The aim is to find the strain along [110] under uniaxial stress at which Ba2TiSnO6 (P4/mmm) has a minimum direct gap of 1.82 eV, to within 0.01 eV. The runs use PBEsol in VASP 6.6.1. The choice is limited to 0, +1.5, +3 and +4.5 %. Settings in between can't be run.

We start at 0 % and get 2.06 eV. We started at the end of the range, and the result came out too high. That leaves settings on one side only. Next is +1.5 %, which gives 1.99 eV. The linear estimate from the last two runs is about +5.1 %. The closest available setting is +4.5 %, and it gives 1.82 eV. The search ends at +4.5 %, where 1.82 eV is close enough to 1.82 eV.